We sought, among 11 crystals that contain cobalt, a crystal with a Young's modulus of 281 GPa to within 7 GPa. Candidates were calculated one after another with r2SCAN using GPAW. The following table gives the formation energy of the candidates, taken from earlier calculations.

```json
[
  {"candidate": "CoGe", "structure": "P2_13", "formation energy (eV/atom)": -0.047},
  {"candidate": "LiCo2Si", "structure": "Heusler", "formation energy (eV/atom)": -0.283},
  {"candidate": "FeCo", "structure": "CsCl type", "formation energy (eV/atom)": -0.232},
  {"candidate": "MnCo2Si", "structure": "Heusler", "formation energy (eV/atom)": -0.493},
  {"candidate": "MnCo2Ge", "structure": "Heusler", "formation energy (eV/atom)": -0.288},
  {"candidate": "ZrCoP", "structure": "half-Heusler", "formation energy (eV/atom)": -1.016},
  {"candidate": "CoGe2", "structure": "I4/mmm", "formation energy (eV/atom)": 0.359},
  {"candidate": "CoSi", "structure": "P2_13", "formation energy (eV/atom)": -0.477},
  {"candidate": "Al2Co", "structure": "antifluorite", "formation energy (eV/atom)": -0.198},
  {"candidate": "CoPt3", "structure": "Cu3Au type", "formation energy (eV/atom)": -0.142},
  {"candidate": "CoGe2", "structure": "rutile", "formation energy (eV/atom)": 0.047}
]
```

The choice of candidates was guided by earlier results for crystals that contain cobalt, in which a higher formation energy mostly goes with a lower Young's modulus.

We began with CoGe2 (rutile), for which the Young's modulus is 146 GPa. With the value below the target, the search moved to MnCo2Si, a crystal with a lower formation energy (-0.493 eV/atom), which gives 326 GPa. Linear estimation from the two most recent results points to a formation energy of about -0.358 eV/atom. Among the remaining crystals, MnCo2Ge, with -0.288 eV/atom, is closest and gave 277 GPa. This crystal thus satisfies the target of 281 GPa within the tolerance and is the one sought.